Selecting from crystals of space group P-31m by lattice parameter a

Which of 16 crystals of space group P-31m has a lattice parameter a of 7.17 Å, within 0.09 Å? The lattice parameter a is calculated with PET-OMat-S+D3(BJ) in UPET 0.3.1, one candidate at a time.

Known mean atomic masses of the candidates:

| candidate | mean atomic mass (u) |
|---|---|
| Sc6Ga2InN9 | 36 |
| ZrHf2Se6 | 102 |
| Zr2PtS6 | 63 |
| BiI3 | 147 |
| SrSb2O6 | 47 |
| CaSb2O6 | 42 |
| MgSn2I3Br3 | 98 |
| ScI3 | 106 |
| MgSn2Br6 | 82 |
| Zr2HfSe6 | 93 |
| MgSn2I6 | 114 |
| Sc6GaIn2N9 | 39 |
| SbI3 | 126 |
| AsI3 | 114 |
| ZrPt2S6 | 75 |
| YI3 | 117 |

Guide for crystals of space group P-31m, from earlier results: a higher mean atomic mass mostly comes with a larger lattice parameter a.

The first candidate is SbI3. Its lattice parameter a comes out at 7.36 Å.

The result exceeds the target, so the search moves to a lower mean atomic mass: YI3 (117 u) yields 7.44 Å.

Against the rule of thumb, YI3 moved the result away from the target, so mean atomic mass alone does not decide. The search continues. Since the target has been exceeded, ScI3 is chosen for its lower mean atomic mass of 106 u, and it gives 7.12 Å.

That matches the target of 7.17 Å, so this is the crystal sought. The search ends after three runs.